Searching crystals of space group P-3m1 that contain oxygen for a given band gap

Problem: which of the 8 crystals of space group P-3m1 that contain oxygen has a band gap of 1.152 eV, to within 0.050 eV? The band gap is calculated with WC in GPAW 26.7.0, one candidate at a time. All structures were first relaxed using PBE. For every candidate the mean atomic mass is known in advance:

```
candidate	mean atomic mass (u)
Sr3HfTi2O9	45.41
ScNiAu2O4	70.20
Sc2GaInO6	37.04
BaSr2HfTi2O9	48.72
ScCrAu2O4	69.36
Ba3HfTi2O9	55.35
Al2GaInO6	33.45
Lu2GaInO6	63.05
```

We are guided by earlier results for crystals of space group P-3m1 that contain oxygen: where the mean atomic mass is higher, the band gap is mostly smaller.

The calculation for Ba3HfTi2O9, taken first, gives 2.077 eV. The value is too high. Moving to a higher mean atomic mass, ScNiAu2O4 (70.20 u) gives 0.000 eV. A straight line through the last two results puts the target at a mean atomic mass of about 61.96 u. Of those left, Lu2GaInO6 is nearest (63.05 u) and gives 1.057 eV. Hence the search for the target of 1.152 eV ends after three runs with no match. Both the guiding rule and the results obtained call for a mean atomic mass between 55.35 u and 63.05 u, and none of the candidates still untried meets this. The nearest was Lu2GaInO6's value of 1.057 eV.